Here the aim was a band gap of 1.857 eV, within 0.200 eV, among 8 crystals of space group R3m. Each candidate was calculated in turn at the G0W0@PBE level in VASP. Each structure had been relaxed with r2SCAN before the present calculations.

The mean atomic mass of each candidate is already known and listed below.

| candidate | mean atomic mass (u) |
|---|---|
| KNO3 | 20 |
| Cs2CdSeSO6 | 53 |
| SnPbSeS | 109 |
| Tl3AsS3 | 112 |
| RbGeI3 | 108 |
| CsGeI3 | 117 |
| NaGeI3 | 95 |
| KGeI3 | 98 |

Earlier results for crystals of space group R3m show that those with a higher mean atomic mass mostly have a smaller band gap, and this trend guided the choice of candidates.

With KNO3 as the first candidate, the band gap is 7.095 eV.

With the value above the target, we turned to NaGeI3, whose mean atomic mass is higher at 95 u, giving 1.788 eV.

The search among crystals stopped here, with the sought crystal identified after two runs.